### Strain along [110] under uniaxial stress as a route to a target mean nearest-neighbour distance in AlSb (zinc blende)

Calculations with PBE in VASP are used to find at which strain along [110] under uniaxial stress the mean nearest-neighbour distance of AlSb (zinc blende) comes to 2.681 Å, within 0.002 Å. Runs could be performed at -3, -1.5, 0, +1.5 and +3 % and at no other settings.

The first run, at +1.5 %, gives 2.699 Å. Here the value was too high, and stretching a crystal usually moves its atoms apart. The next setting chosen on that basis was 0 %, giving 2.698 Å. Although the last step moved in the right direction, it fell short, and a run further on at -1.5 % gives 2.686 Å. Further along, at -3 %, the value becomes 2.674 Å, the previous step having been too short. In the end, none of the available settings is suitable. The target of 2.681 Å sits between the results of -3 % and -1.5 %, neither of which is close enough. The best available is -1.5 %, at 2.686 Å, while linear interpolation points to about -2.1 %.

In the table that follows, the runs discussed above are given in chronological order.

| strain (%) | mean nearest-neighbour distance (Å) |
|---|---|
| 1.5 | 2.699 |
| 0 | 2.698 |
| -1.5 | 2.686 |
| -3 | 2.674 |